Calculations with PET-OMat-S in UPET are run on one candidate at a time to find which of 12 crystals of space group R3m has a longitudinal speed of sound of 3.4 km/s, within 0.1 km/s. For every candidate, the mean atomic mass is known in advance and is listed in the following table.

\begin{tabular}{lr}
\hline
candidate & mean atomic mass (u) \\
\hline
ZnSiN2 & 30.37 \\
In5Sb4P & 109.21 \\
Al3Ga4As7 & 63.16 \\
GaInAs2 & 83.60 \\
GaAlSb2 & 85.06 \\
ZnGeN2 & 41.51 \\
Co2NiPd2 & 77.88 \\
Mg2BeCd2Te5 & 92.04 \\
Ga8SbAs2P5 & 61.52 \\
Ge3C & 57.48 \\
InBPN & 42.65 \\
Si4Ge7Sn3 & 69.78 \\
\hline
\end{tabular}

Among crystals of space group R3m, earlier results indicate that a higher mean atomic mass mostly goes with a lower longitudinal speed of sound, so the search was steered by the mean atomic mass of each candidate.

Calculating ZnGeN2 first yields a longitudinal speed of sound of 6.5 km/s.

That result is too high, so the next candidate is a crystal with a higher mean atomic mass: Mg2BeCd2Te5, whose mean atomic mass is 92.04 u. It gives 3.4 km/s.

That result matches the target of 3.4 km/s, so this crystal is the one that was sought.